Calculations with PBEsol in VASP 6.6.1 are used to locate the pressure at which the minimum direct gap of Ba2SrSi6N2O12 (P3) equals 5.026 eV to within 0.020 eV. Runs are available only at 0, 3, 6 and 12 GPa.

A first calculation at 0 GPa yields 4.905 eV. The first result, obtained at the outermost setting, is under the target. All remaining settings therefore lie in one direction, and the next run, with 6 GPa, gives 5.141 eV. A linear estimate from the last two runs puts the target near 3.1 GPa. The closest setting available is 3 GPa, and it yields 5.038 eV. The search is complete after three runs, since this value is within the tolerance.